The task is to find, among 12 crystals that contain lanthanum, a crystal with a formation energy of -0.720 eV/atom to within 0.100 eV/atom. Each candidate is calculated in turn with PBEsol in the unnamed plane-wave code. The candidates and their volumes per atom, known from earlier calculations, are listed below.

| candidate | volume per atom (Å³) |
|---|---|
| La2GaNiSb4 (P-4m2) | 24.32 |
| LaPt2 (cubic Laves) | 19.38 |
| La2NiSiS6 (P4/mmm) | 18.54 |
| ThLaAg4 (P6/mmm) | 22.61 |
| LaScNb2O8 (Cm) | 13.26 |
| KLaH2 (P-3m1) | 19.40 |
| LaRh2Ge2 (I4/mmm) | 18.20 |
| La2SiGeO7 (Cm) | 15.11 |
| LaAgSeO (P3m1) | 22.85 |
| La2ScAlO6 (P2_1/c) | 11.93 |
| LaNi2SiSn (I4mm) | 17.98 |
| La2MgSiO6 (R-3) | 10.94 |

For crystals that contain lanthanum, earlier results indicate that the formation energy is mostly higher where the volume per atom is larger, and the search made use of this.

The first calculation, for LaAgSeO, yields -1.658 eV/atom.

To raise the result, we choose a crystal with a larger volume per atom, La2GaNiSb4 at 24.32 Å³, which gives -0.694 eV/atom.

Since this result lies within the tolerance, the crystal is the one sought, and no further candidates were needed.